Candidate search by band gap across crystals that contain tellurium

This memo reports a search among 11 crystals that contain tellurium for one with a band gap of 1.476 eV, to within 0.090 eV. Candidates are calculated one after another with SCAN using GPAW. Structures used here had been relaxed beforehand with HSE06.

Already available for all candidates is the mean atomic mass, shown below.

| candidate | mean atomic mass (u) |
|---|---|
| AlGaTeS2 (Pmm2) | 57.69 |
| AlGaCu2Te4 (Pc) | 91.77 |
| CaCu2Te2 (P-3m1) | 84.47 |
| GaCuTe2 (I-42d) | 97.12 |
| AuIrTe2 (R-3m) | 161.10 |
| Li2SnTe3 (Cm) | 85.90 |
| AlGaTeS2 (P4_3) | 57.69 |
| AlCuTe2 (I-42d) | 86.43 |
| Li2SnTe3 (Imm2) | 85.90 |
| AlGaCu2Te4 (I-4) | 91.77 |
| Ga2TeSe2 (P1) | 85.00 |

For crystals that contain tellurium, earlier results link a higher mean atomic mass to a smaller band gap in most cases. The choice of candidates follows that trend.

Run 1: Li2SnTe3 (Cm), with 0.281 eV. The value is below target. A lower mean atomic mass should help, so AlGaTeS2 (Pmm2) (mean atomic mass 57.69 u) was run next and gives 2.601 eV. That is too high, so a crystal with a higher mean atomic mass is next: Ga2TeSe2, with a mean atomic mass of 85.00 u. It gives 1.484 eV. The crystal meets the requirement, so no further candidates are checked. Total: three runs.